Among 13 crystals that contain cadmium, we look for an elastic constant C12 of 144.12 GPa, allowing a tolerance of 4.00 GPa. The elastic constant C12 is computed with SevenNet-0+D3(BJ) in SevenNet 0.13.0, one candidate at a time.

Earlier calculations provide the formation energy for every candidate. These values are collected below.

| candidate | structure | formation energy (eV/atom) |
|---|---|---|
| In2CdO4 | spinel | -1.5471 |
| MgZnCd2S4 | P3m1 | -0.9119 |
| Cd2SiGeO6 | R3 | -1.8128 |
| InCdAsTe | R3m | -0.2284 |
| MgCdGe2O6 | R3 | -1.8957 |
| MgCdSn2O6 | R3 | -1.8889 |
| CdCS3 | R-3c | -0.1000 |
| CdSe | wurtzite | -0.5679 |
| InCdBiTe | R3m | -0.1313 |
| Ga2CdO4 | spinel | -1.7326 |
| MgZnCd2Se4 | P3m1 | -0.7475 |
| ZnCdHgTe3 | P3m1 | -0.2766 |
| CdTe | wurtzite | -0.3629 |

Earlier results for crystals that contain cadmium show a tendency for the elastic constant C12 to be lower when the formation energy is higher. This is used to guide the selection. A first calculation for MgCdSn2O6 yields 129.71 GPa. Because this is too low, the search moves to MgCdGe2O6, a crystal with a lower formation energy of -1.8957 eV/atom. Its result is 140.87 GPa. With this result, the crystal sought has been found, after two runs in total.